Selecting one of the crystals of space group P-6m2 that contain antimony by its elastic constant C12

To find an elastic constant C12 of 66.3 GPa, within 3.0 GPa, among 10 crystals of space group P-6m2 that contain antimony, I ran SevenNet-0 calculations in SevenNet for one candidate after another.

For each candidate, the mean nearest-neighbour distance from earlier calculations is as follows.

| candidate | mean nearest-neighbour distance (Å) |
|---|---|
| Ag2BiSb | 2.8730 |
| Gd2GaAu2Sb | 2.8550 |
| Ni2BiSb | 2.5793 |
| Na6BiSb | 3.1544 |
| Mn2BiSb | 2.7871 |
| LiMn6In3Sb3 | 2.7120 |
| InCu2Sb | 2.6263 |
| InNi2Sb | 2.5438 |
| InAu2Sb | 2.8880 |
| Na2AgSbO4 | 2.1149 |

For crystals of space group P-6m2 that contain antimony, previous results indicate that the mean nearest-neighbour distance and the elastic constant C12 tend to move in opposite directions: where the mean nearest-neighbour distance is larger, the elastic constant C12 is mostly lower. This informs the order of candidates.

1. For the first candidate, Gd2GaAu2Sb, the elastic constant C12 comes out as 107.3 GPa.
2. That is too high, so the next candidate should have a larger mean nearest-neighbour distance: InAu2Sb, at 2.8880 Å. It gave 65.0 GPa.

This crystal is accordingly the one that was being looked for, and no further candidates need to be examined.